The question here is which share of N replaced by C gives Ti2N (I4_1/amd) a lattice parameter a of 5.9611 Å, within 0.0040 Å. I calculated it with GFN1-xTB in tblite. The only settings available for runs are 0, 25, 50, 75 and 100 %.

Starting at 0 %, I get 5.8813 Å. Since the starting setting was already an extreme one and the result was too low, I could only move in one direction. The next run, with 50 %, gives 5.9299 Å.

From a linear estimate over the last two runs, the target should be near 82 %. The nearest setting I can use is 75 %: 5.9417 Å. Not far enough yet, so the next run is further along at 100 %, which gives 5.9590 Å. That is within the tolerance, so the search ends here.

The table below lists every run from this page in the order they were done.

```
share replaced (%)	a (Å)
0	5.8813
50	5.9299
75	5.9417
100	5.9590
```